Here's the question: at which strain along [100] under uniaxial stress does the transverse strain of Si3Ge3Sn2 (Cm) reach 0.3 %, to within 0.1 %? We answer it with MACE-MPA-0 calculations in MACE. Our options for the calculation are -2, -1, +1 and +2 %. Any answer has to be one of these.

We start at +2 % and get -0.5 %. We are too low at this point. The physics helps here: a crystal that is stretched in one direction usually shrinks across it. So we move to -1 %, and that gives 0.3 %. So we are within the tolerance of the target and can stop here.